## Adjustment of biaxial strain in its plane for a prescribed mean nearest-neighbour distance of Mo4Se7S (single layer)

At which biaxial strain in its plane does the mean nearest-neighbour distance of Mo4Se7S (single layer) reach 2.5114 Å, within 0.0010 Å? This is determined by calculations with CHGNet 0.3.0 in the chgnet package. No settings other than -1, 0, +1 and +2 % were considered in the calculations.

First, a run at -1 % is performed, giving 2.4976 Å. The next run used 0 %, which gave 2.5042 Å. This setting was chosen on the side indicated by physics, since stretching a crystal usually moves its atoms apart and the preceding value was too low. The last two runs, joined by a straight line, place the target at about +1.1 %. At +1 %, the nearest setting available, 2.5115 Å is obtained. The target 2.5114 Å is thereby reached within the tolerance, and no further runs were made.